## Protocol: selecting one of the crystals of three elements by its maximum zone-centre phonon frequency without LO shift

Aim: a crystal among 13 crystals of three elements with a maximum zone-centre phonon frequency without LO shift of 579.62 cm⁻¹, within 30.00 cm⁻¹. Method: MACE-MPA-0+D3(BJ) in MACE, one candidate at a time. Known values of the volume per atom, from earlier calculations, for each candidate:

| candidate | volume per atom (Å³) |
|---|---|
| GaInAs2 (P3m1) | 25.9 |
| YGa2N3 (P3m1) | 13.6 |
| La3Sc2N5 (C2/m) | 15.2 |
| MgGeO3 (Pnma) | 9.3 |
| Al2SnO5 (Pnma) | 11.8 |
| BiSbTe2 (P3m1) | 33.2 |
| GaInO3 (Cmc2_1) | 12.8 |
| NbAlO4 (P-4m2) | 10.0 |
| ZnHg4Te5 (I-4m2) | 33.9 |
| Sn2CO2 (I-4m2) | 14.8 |
| BaLiF3 (cubic perovskite) | 12.8 |
| Li4I3Cl (P3m1) | 28.1 |
| CsNbO3 (Amm2) | 18.9 |

In earlier results for crystals of three elements, the ones with a larger volume per atom have mostly shown a lower maximum zone-centre phonon frequency without LO shift. This guides which candidate I try next. My first calculation is for MgGeO3. It gives 729.59 cm⁻¹. The last value is too high. I continue with Sn2CO2, whose volume per atom of 14.8 Å³ is larger, and get 572.58 cm⁻¹. The result is close enough to 579.62 cm⁻¹, so this crystal is my answer.